At which share of C replaced by Si does CN (Pnnm) have a volume per atom of 8.76 Å³, within 0.30 Å³? This is determined with HSE06 calculations in VASP. Calculations can be set up at 0, 25, 50, 75 and 100 % and at no other settings.

Starting at 75 % gives 10.53 Å³.

The value is above target. To find the direction, the next run is at 50 %: 8.85 Å³. This is close enough to 8.76 Å³. The search is complete.